Finding the thickness of a film with (100) faces that gives Zr3Ga2 (P4/mbm) a set density of states near the Fermi level

PBE calculations in SIESTA 5.4.2 are used to find the thickness of a film with (100) faces at which Zr3Ga2 (P4/mbm) has a density of states near the Fermi level of 1.233 states/eV per atom, to within 0.020 states/eV per atom. Before the calculations, each structure was relaxed using PBEsol. Calculations can be done at 3.6, 7.3, 10.9 and 14.5 Å only.

Starting at 14.5 Å, the result is 1.172 states/eV per atom.

First run at an extreme setting: the value is too low. All remaining settings lie on one side of it. Next is 10.9 Å, with a result of 1.240 states/eV per atom. This meets the target within the tolerance, and no further runs are needed.